The aim is to identify, among 11 crystals of space group Cm, one whose longitudinal speed of sound equals 6.454 km/s within 0.080 km/s. Each candidate is calculated separately in SevenNet using SevenNet-l3i5. The table below shows the volume per atom of each candidate, as obtained in earlier calculations.

```
candidate      volume per atom (Å³)
Si5Ge6Sn                     22.959
Al3In2CuO8                   11.388
Si5Ge3Sn4                    27.364
ZnSnO3                       13.221
AlGa2InSb2As2                28.205
Y4AlGaN6                     15.650
AlGa5P3N3                    15.499
Fe3Co3Ni4Pd2                 11.562
Al3Ga3As2P4                  21.606
Mg3Pb3Se2S4                  23.674
CuAgSi4P6                    18.578
```

In earlier results for crystals of space group Cm, those with a larger volume per atom have, for the most part, a lower longitudinal speed of sound. The selection of candidates takes this into account. Fe3Co3Ni4Pd2 is taken as the starting candidate, and its longitudinal speed of sound is found to be 5.407 km/s. Too low. The search turns to Al3In2CuO8, whose volume per atom of 11.388 Å³ is smaller, and finds 6.422 km/s. With this result inside the tolerance, the crystal sought has been found after two runs.